The task is to find the biaxial strain in the (001) plane that gives Ca2GeO4 (I4/mmm) a strain normal to the plane of -0.99 % within 0.10 %. Each run is a PBEsol calculation in VASP. Runs are restricted to the following settings: -1.5, -0.75, +0.75 and +1.5 %.

The first run is at -1.5 % and gives 1.05 %. So far the value is too high. The next setting follows from the fact that a crystal that is stretched in a plane usually gets thinner across it, which points to +0.75 %. Its result is -0.50 %. Linearly, the last two runs point to about +1.46 %. The nearest setting is +1.5 %, and the calculation there gives -0.98 %. This is close enough to -0.99 %, and the search ends after three runs.